### Screening crystals that contain titanium for a required density

Using PBE+D3(BJ) in GPAW 26.7.0, we calculate the density of 12 crystals that contain titanium one by one until we find a value within 0.1 g/cm³ of 5.1 g/cm³.

The table below gives the known mean atomic mass of each candidate.

```json
[
  {"candidate": "ZrHfTiS6 (R3)", "mean atomic mass (u)": 56.7},
  {"candidate": "Ti3Se4S2 (P3m1)", "mean atomic mass (u)": 58.2},
  {"candidate": "TiTe2 (CdI2 type)", "mean atomic mass (u)": 101.0},
  {"candidate": "TiSn4S10 (C2/m)", "mean atomic mass (u)": 56.2},
  {"candidate": "TiSnSe2S2 (Pm)", "mean atomic mass (u)": 64.8},
  {"candidate": "TiSnSe4 (C2/m)", "mean atomic mass (u)": 80.4},
  {"candidate": "Hf2TiSnS8 (Pm)", "mean atomic mass (u)": 65.0},
  {"candidate": "TiMoTe2S2 (P3m1)", "mean atomic mass (u)": 77.2},
  {"candidate": "Ti2TeSe3 (P-3m1)", "mean atomic mass (u)": 76.7},
  {"candidate": "TiTeSe (P-3m1)", "mean atomic mass (u)": 84.8},
  {"candidate": "Ti3VS8 (P2/m)", "mean atomic mass (u)": 37.6},
  {"candidate": "TiSn4SeS9 (P3m1)", "mean atomic mass (u)": 59.3}
]
```

Earlier results for crystals that contain titanium show that those with a higher mean atomic mass mostly have a higher density. We use this to guide the choice of the next candidate.

The calculation for TiTe2, our first candidate, returns 6.7 g/cm³. Since the value is too high, the next choice is Ti2TeSe3, whose mean atomic mass of 76.7 u is lower. It yields 5.9 g/cm³. A straight line through the last two results suggests a mean atomic mass near 52.4 u. TiSn4S10, at 56.2 u, is the nearest remaining candidate and yields 4.3 g/cm³. According to a straight line through the two most recent results, the target corresponds to a mean atomic mass of about 66.4 u. The candidate closest to this value is Hf2TiSnS8, with 65.0 u, and it produces 5.1 g/cm³. That result is within the tolerance, so this crystal is the one sought.